## A target mean nearest-neighbour distance among crystals that contain sodium

Target: a mean nearest-neighbour distance of 2.954 Å, within 0.040 Å. Candidates: 12 crystals that contain sodium. Each is calculated in turn with r2SCAN, using VASP. Already known for every candidate is its mean atomic mass:

| candidate | structure | mean atomic mass (u) |
|---|---|---|
| NaMoF6 | Fm-3m | 29 |
| CsNa2CuSe2 | P4mm | 67 |
| Na6AsPO8 | P23 | 23 |
| NaAsBrN | R3m | 48 |
| Na2SnPb | P6_3/mmc | 93 |
| NaBiSe2 | R-3m | 97 |
| BaNaTiBiO6 | F-43m | 51 |
| NaTaO3 | Cmcm | 50 |
| NaLiTa2S6 | Amm2 | 58 |
| Na3BSe3 | C2/c | 45 |
| K3NaTeSeO8 | P3m1 | 34 |
| Na2TeBr6 | Fm-3m | 73 |

Since earlier results for crystals that contain sodium mostly pair a higher mean atomic mass with a larger mean nearest-neighbour distance, the search is guided by the mean atomic mass.

The search starts with K3NaTeSeO8, which gives 1.977 Å. The result is below the target. A higher mean atomic mass is needed, so Na2SnPb (93 u) comes next and gives 3.174 Å. Since the value is too high, the next candidate has a lower mean atomic mass: Na2TeBr6, with 73 u. Result: 2.933 Å. This crystal meets the target 2.954 Å, and the search ends.